Of 11 crystals of space group P4mm, I want the one whose elastic constant C33 is 449 GPa, within 8 GPa. Calculations with MACE-MPA-0 in MACE are done for one candidate at a time. Earlier calculations already give the volume per atom for every candidate. These values are collected in the following table.

```
candidate     volume per atom (Å³)
ScZr3Al12                   17.212
CaNbNO2                     13.869
Ba2ZrHfP4                   29.146
Fe7Co3NiPd3                 12.717
Fe3Ni3Pt2                   12.748
MnAlCdCu                    14.972
LaLuCu2Te2O2                19.592
TiVCN                        9.384
Al3Ni2Cu                    12.581
FeCoNi2                     11.215
InAu9SnSb                   19.560
```

Earlier results for crystals of space group P4mm show that those with a larger volume per atom mostly have a lower elastic constant C33. This guides the choice of the next candidate. Al3Ni2Cu is calculated first and gives 227 GPa. The value falls short, so I move to TiVCN, where the volume per atom is smaller (9.384 Å³). It gives 445 GPa. With this, the crystal that meets the target of 449 GPa is found, and the search ends.